We look for the shear strain between [010] and [100] that brings the mean nearest-neighbour distance of Ti5WC3 (Cm) to 2.083 Å within 0.001 Å, using PET-MAD-S 1.6 in UPET 0.3.1. The set of possible settings consists of 0, +1.12, +2.25 and +3.38 % and nothing in between.

We start at 0 % and obtain 2.092 Å. The run at the extreme setting returns a value above the target. This leaves settings on one side only, and the next candidate there is +2.25 %. It yields 2.086 Å. The last two runs, joined by a straight line, reach the target near +3.4 %. The run at +3.38 %, the nearest setting, returns 2.082 Å. The result meets the target 2.083 Å within the tolerance, and we stop here after three runs.